To find a crystal among 11 films that contain aluminium with a work function of 4.837 eV, within 0.040 eV, the candidates were calculated one by one with PBEsol, using GPAW 26.7.0.

The table below lists the mean nearest-neighbour distance of the candidates, as obtained in earlier calculations.

```
candidate        crystal structure                     film  mean nearest-neighbour distance (Å)
AlCuAg(100)                   I4mm                    7.8 Å                               2.5529
TiAl(001)                     C2/m                   17.3 Å                               2.7210
Zr3Nb3Al2(0001)                  –  10 Å, Nb at the surface                               2.8030
TaNbAl6(010)                  C2/m                    5.7 Å                               2.6959
AlCuAg2(100)                 I-4m2                    3.8 Å                               2.6260
AlNi2Cu(110)                  Pmm2                    4.2 Å                               2.4252
Al3Pt2Ir5(110)                   –  11 Å, Pt at the surface                               2.5455
AlPt(110)                        –  13 Å, Al at the surface                               2.6043
Al3Ga2Ir5(110)                   –  11 Å, Ga at the surface                               2.5442
AlCo2Cu2(110)                 Imm2                    8.3 Å                               2.4234
Al4Ni3(001)                   C2/m                    4.5 Å                               2.3794
```

Earlier results for films that contain aluminium showed that those with a larger mean nearest-neighbour distance mostly had a smaller work function, and this guided the choice of candidates.

The calculation for AlCuAg(100), the first candidate, gave 4.184 eV.

As the result lay below the target, AlCo2Cu2(110) was taken next for its smaller mean nearest-neighbour distance of 2.4234 Å, and it gave 4.847 eV.

The search therefore ended with this crystal, which came within the tolerance of the target.